# Screening crystals that contain magnesium for a target band gap

Among 13 crystals that contain magnesium, which one has a band gap of 0.698 eV to within 0.100 eV? I find out by calculating candidates one by one with PBEsol, in VASP 6.6.1. For each candidate, the table gives its mean nearest-neighbour distance from earlier calculations.

| candidate | structure | mean nearest-neighbour distance (Å) |
|---|---|---|
| Mg8ZnCdO10 | C2/m | 2.0852 |
| Mg4ZnO5 | I4/m | 2.0959 |
| Mg2ZnN2 | P-3m1 | 2.1207 |
| Mg4SiGe2SnN8 | P1 | 1.8913 |
| MgZnGaAgS4 | I-4 | 2.3345 |
| LiMg | CsCl type | 2.9551 |
| Mg3Zn3W2N8 | Pm | 1.9378 |
| MgPd | P4/mmm | 2.7276 |
| Li4Mg | C2/m | 2.8658 |
| LaMgAlO4 | I4mm | 1.8865 |
| MgGaInTe4 | I-4 | 2.6853 |
| Mg4SiPbO8 | F-43m | 1.8954 |
| MgCd4HgSe4S2 | Cm | 2.5544 |

I choose candidates with the help of earlier results for crystals that contain magnesium: in these, the mean nearest-neighbour distance and the band gap mostly move in opposite directions, so a larger mean nearest-neighbour distance points to a smaller band gap. I start with LaMgAlO4 and obtain 2.371 eV. That is too high, so I turn to a crystal with a larger mean nearest-neighbour distance: MgCd4HgSe4S2, whose mean nearest-neighbour distance is 2.5544 Å. It gives 0.640 eV. So this is the crystal the search was meant to find.